## The pressure that gives Ti2Ta2NbC5 (R3m) a chosen mean nearest-neighbour distance

The target is a mean nearest-neighbour distance of 2.194 Å for Ti2Ta2NbC5 (R3m), within 0.001 Å. The setting to vary is pressure. Each run uses PET-OMat-S in UPET 0.3.1. The settings at which a calculation may be performed are restricted to 0, 1.5, 3 and 4.5 GPa.

At 0 GPa, the first run yields 2.204 Å. So far the result was too high. It is known that pressure usually brings the atoms closer together. That pointed to 3 GPa as the next setting. The run gave 2.197 Å. A linear estimate from the last two runs points to about 4.3 GPa. The run at 4.5 GPa is the nearest possible. Its value is 2.194 Å. The target is met within the tolerance. That ends the search after three runs.

The table shows each run in turn. The first row is the first run made.

```
pressure (GPa)	mean nearest-neighbour distance (Å)
0	2.204
3	2.197
4.5	2.194
```